We search 11 films that contain nitrogen for a crystal with an ionisation energy of 6.7 eV, accepting deviations up to 0.2 eV. Each candidate is calculated separately with RPBE in SIESTA 5.4.2. The geometries entering the calculations had been obtained earlier by relaxation with PBE.

The following table lists the band gap of each candidate, as known from earlier calculations.

```
candidate         crystal structure    film  band gap (eV)
Ba3SbN(11-20)              P6_3/mmc   7.6 Å          0.809
Ge2N2O(010)                  Cmc2_1   5.8 Å          1.505
ZnSiN2(11-20)                  P3m1   7.7 Å          1.129
InN(10-10)                 wurtzite   9.3 Å          0.490
AlGaPN(11-20)                  P3m1   5.3 Å          1.138
Si2N2O(110)                  Cmc2_1   4.7 Å          3.388
In5As2P2N(11-20)                R3m   4.2 Å          1.700
YSc2N3(010)                    C2/m   9.9 Å          0.640
GaInN2(110)                   I-42d   3.4 Å          1.607
SiGeN2O(010)                     Cm   4.5 Å          0.676
BN(10-10)                  wurtzite  13.3 Å          3.891
```

In earlier results for films that contain nitrogen, those with a larger band gap have mostly shown a higher ionisation energy too, and the selection of candidates relies on this. For SiGeN2O(010), with which the search opens, the result is 6.1 eV. Because the last result is too low, we move to ZnSiN2(11-20), whose band gap of 1.129 eV is larger. The calculation yields 4.9 eV. The calculation for ZnSiN2(11-20) does not follow the rule of thumb and leaves the value further from the target. The band gap is therefore not the sole factor, and the search continues. Since the result lies below the target, we turn to a crystal with a larger band gap, namely In5As2P2N(11-20) at 1.700 eV. It gives 5.1 eV. To raise the value toward the target, a crystal with a larger band gap is chosen next: Si2N2O(110), at 3.388 eV, which gives 6.7 eV. With this value inside the tolerance, the crystal sought has been found, and the search ends after four runs.